### Target mean nearest-neighbour distance for NiPt (P4/mmm): scan of biaxial strain in the (100) plane

Which biaxial strain in the (100) plane gives NiPt (P4/mmm) a mean nearest-neighbour distance of 2.63 Å within 0.01 Å? Runs with HSE06 in the unnamed code answer this. Runs are possible only at -1.2, 0, +1.2 and +2.4 %.

Starting at 0 %, the result is 2.65 Å. -1.2 % comes next, because the value is too high and stretching a crystal usually moves its atoms apart. It yields 2.63 Å. The search is complete after two runs, as this result lies within tolerance.